This example shows how to search 11 crystals that contain sulfur for a formation energy of -0.707 eV/atom, to within 0.050 eV/atom, by calculating the formation energy of one candidate at a time with PBEsol in SIESTA.

The mean atomic mass is already known for all the candidates. It is listed below.

```json
[
  {"candidate": "Mg2SeS (C2/c)", "mean atomic mass (u)": 39.9},
  {"candidate": "CdPbS2 (R-3m)", "mean atomic mass (u)": 95.9},
  {"candidate": "GaInSeS (Pm)", "mean atomic mass (u)": 73.9},
  {"candidate": "ZnHg3Te2S2 (P3m1)", "mean atomic mass (u)": 123.3},
  {"candidate": "Hg6TeSe4S (P3m1)", "mean atomic mass (u)": 139.9},
  {"candidate": "Ti2SO3 (Amm2)", "mean atomic mass (u)": 29.3},
  {"candidate": "LiZnAgS2 (I-4m2)", "mean atomic mass (u)": 48.9},
  {"candidate": "Mg6Cd2Se3S5 (P3m1)", "mean atomic mass (u)": 48.0},
  {"candidate": "WS3 (ReO3 type)", "mean atomic mass (u)": 70.0},
  {"candidate": "ZnPbS2 (P3m1)", "mean atomic mass (u)": 84.2},
  {"candidate": "Tl2BiSbS4 (C2/m)", "mean atomic mass (u)": 108.5}
]
```

A helpful pattern from earlier results on crystals that contain sulfur is that a higher mean atomic mass usually comes with a higher formation energy. We follow it when choosing.

1. First, ZnHg3Te2S2: the calculation gives -0.258 eV/atom.
2. Since the value is too high, we look for a lower mean atomic mass. CdPbS2 has 95.9 u, and its result is -0.691 eV/atom.

This is close enough, so this crystal is our answer after two runs.